Screening crystals of space group Cm that contain sulfur by density

The target is a density of 8.897 g/cm³, within 0.100 g/cm³, and the candidates are 14 crystals of space group Cm that contain sulfur. Calculations with rev-vdW-DF2 in VASP are run for one of them at a time. The table below lists the known mean atomic mass of each candidate.

| candidate | mean atomic mass (u) |
|---|---|
| Cd3HgS4 | 83 |
| MoSn2Se3S3 | 74 |
| W3SeS5 | 88 |
| Sb4Te4SeS | 111 |
| MoSnSe2S2 | 73 |
| W2Te3S | 130 |
| Ge2BiSb3S8 | 70 |
| ZrHf2Te5S | 124 |
| Ga4TeSe2S | 75 |
| Bi5SbTe4S5 | 122 |
| In6TeSe2S3 | 89 |
| Zr3SnS8 | 54 |
| Mo2Sn2Se3S5 | 69 |
| TaW3Se3S5 | 94 |

Among crystals of space group Cm that contain sulfur, a higher mean atomic mass has mostly gone with a higher density in earlier results. We use this to decide which candidate to try. Our first choice is TaW3Se3S5. The result is 8.117 g/cm³. Since the value is too low, we pick a candidate with a higher mean atomic mass. That is Bi5SbTe4S5, at 122 u, which yields 6.817 g/cm³. The result for Bi5SbTe4S5 moved away from the target, against the rule of thumb, so the mean atomic mass is not all that counts. We continue with the search. We are below the target, so we move to a higher mean atomic mass and take W2Te3S (130 u). The result is 8.944 g/cm³. That matches the target of 8.897 g/cm³, so this crystal is the one sought.